Which of 9 films that contain tantalum has a density of states near the Fermi level of 0.31 states/eV per atom, within 0.02 states/eV per atom? The density of states near the Fermi level is determined for one candidate at a time with VASP using PBEsol. The mean nearest-neighbour distance of each candidate is known from earlier calculations and is listed in the following table.

\begin{tabular}{lrrr}
\hline
candidate & crystal structure & film & mean nearest-neighbour distance (Å) \\
\hline
Ta2NbN3(10-10) & P-62m & 18.0 Å & 2.0555 \\
TaNbN2(100) & Imm2 & 8.8 Å & 2.1404 \\
TaB(001) & Cmcm & 7.9 Å & 2.0687 \\
Ta2Be(101) & I4/mcm & 5.6 Å & 2.4350 \\
HfTa2Si6(001) & C222 & 13.3 Å & 2.5777 \\
Ta2AsP(010) & Imm2 & 6.8 Å & 2.5017 \\
TaWC(11-20) & P3m1 & 6.1 Å & 2.0855 \\
TiTa2C3(001) & I4/mmm & 13.2 Å & 2.1281 \\
Zr2TaC2N(001) & I4/mmm & 13.7 Å & 2.1892 \\
\hline
\end{tabular}

Since earlier results for films that contain tantalum show that those with a larger mean nearest-neighbour distance mostly have a higher density of states near the Fermi level, the mean nearest-neighbour distance of each candidate offered a guide to where its density of states near the Fermi level would lie.

Ta2AsP(010) is taken as the first candidate and yields 0.52 states/eV per atom. As the result exceeds the target, the search turns to a crystal with a smaller mean nearest-neighbour distance, namely Ta2Be(101) (2.4350 Å), and obtains 1.14 states/eV per atom. That Ta2Be(101) moves the result away from the target shows the limits of the rule of thumb, since the mean nearest-neighbour distance is not all that counts. Because the last value is too high, Ta2NbN3(10-10) is chosen next for its smaller mean nearest-neighbour distance of 2.0555 Å, yielding 0.31 states/eV per atom. As this result meets the target within the tolerance, this crystal is the one being looked for, and the search was complete after three runs.